To find which of 16 films with (100) faces has an ionisation energy of 5.930 eV within 0.200 eV, I calculated the ionisation energy for one candidate at a time with PBEsol in the unnamed code. For each candidate, the band gap is known from earlier work. The table lists them.

```
candidate,crystal structure,film,band gap (eV)
TaZn2N3(100),Cmc2_1,14.6 Å,2.12
CsRbO2(100),Imm2,6.3 Å,0.68
KLaTi2O6(100),I-42m,10.9 Å,2.43
Ga2O3(100),Pbcn,7.4 Å,2.48
TiCrO4(100),Pmn2_1,4.4 Å,0.30
Ag2HgSiTe4(100),I-42m,9.4 Å,0.39
ZrTiO4(100),Pmn2_1,5.8 Å,4.11
K4IrO4(100),I4/m,7.8 Å,0.23
SrCu2SiS4(100),I-42m,9.2 Å,1.34
Ag2S3(100),Fdd2,15.0 Å,0.84
V2O5(100),Pmmn,7.1 Å,1.99
CdAg2SiS4(100),I-42m,5.5 Å,2.40
Cu2SiTe3(100),Imm2,4.2 Å,0.64
SrHfO3(100),Pnma,11.6 Å,3.74
Ba2HfSe4(100),I4/mmm,5.1 Å,1.62
Na3LiAgBr2Cl3(100),Imm2,7.9 Å,2.41
```

For films with (100) faces, previous results suggest that the band gap and the ionisation energy tend to rise together. So a candidate with a larger band gap is likely to have a higher ionisation energy as well. First up is KLaTi2O6(100), with an ionisation energy of 6.199 eV. That is too high, so the next candidate should have a smaller band gap: TaZn2N3(100), with 2.12 eV. It gives 5.712 eV. Drawing a straight line through the last two points, the target sits near a band gap of 2.26 eV. The closest remaining crystal is CdAg2SiS4(100), at 2.40 eV, which gives 5.953 eV. So this crystal is the one, found after three runs.